The question is at which biaxial strain in the (001) plane the mean nearest-neighbour distance of Hf5NbC6 (C2/m) reaches 2.275 Å, within 0.002 Å. I answered it with calculations using PET-OMAD-S in UPET. Settings other than -1.2, 0, +1.2 and +2.4 % could not be run, so only those values are covered.

Starting at +2.4 %, the result is 2.298 Å.

Given that stretching a crystal usually moves its atoms apart and that the result is too high, +1.2 % is next. That run returned 2.285 Å.

Linearly, the last two runs point to about +0.3 %. I used 0 %, the nearest setting, and got 2.274 Å.

This one is within tolerance: 2.274 Å at 0 %. That makes three runs in all.